### Finding the pressure that gives AlGaCu2O4 (P2/m) a target density

The density of AlGaCu2O4 (P2/m) depends on the pressure, and the task is to find the setting at which it equals 5.799 g/cm³ within 0.020 g/cm³. All calculations use MACE-MPA-0+D3(BJ) in MACE. For this question, the available settings are 0, 2.5, 5, 7.5 and 10 GPa. Runs at any setting in between cannot be made.

At 0 GPa, the first run gives a value of 5.628 g/cm³. So far the value is too low. Since pressure raises the density, the next setting should lie on the side that corrects this, and 5 GPa was chosen. It gave 5.800 g/cm³. The value now agrees with the target of 5.799 g/cm³ within the tolerance, and the search is complete after two runs.